Using RPBE in GPAW 26.7.0, we calculate the degree of spin polarisation near the Fermi level of 9 crystals that contain titanium one at a time until one reaches 71.9 %, within 2.0 %. The structures used here had previously been relaxed with PBEsol. For every candidate, the mean atomic mass is known in advance and is given in the following table.

```
candidate           mean atomic mass (u)
Hf2TiVN4 (Cmmm)                    63.98
TiRuPb2O6 (I4/m)                   65.93
ScTiSb2O6 (Pmm2)                   43.23
Sr2TiCrTe6 (P-3m1)                104.07
Sr2TiVTe6 (P-3m1)                 103.96
TiSnPbC (P3m1)                     96.45
TiFeSb2O6 (Pmm2)                   44.32
TiAlInP3 (P3m1)                    47.10
Sr2TiMnTe6 (P-3m1)                104.36
```

For crystals that contain titanium, earlier results indicate that the degree of spin polarisation near the Fermi level is mostly lower where the mean atomic mass is higher. This relation helps in choosing which candidate to try.

For Sr2TiCrTe6, the first candidate, the calculated degree of spin polarisation near the Fermi level is 9.2 %. As the value is too low, the next candidate should have a lower mean atomic mass. For TiFeSb2O6, with 44.32 u, the calculation gives 84.2 %. From a linear estimate based on the last two results, the target should lie at a mean atomic mass near 54.12 u. The nearest remaining candidate, TiAlInP3 at 47.10 u, gives 71.2 %. That crystal meets the target within the tolerance, so the search concludes here, having taken three runs.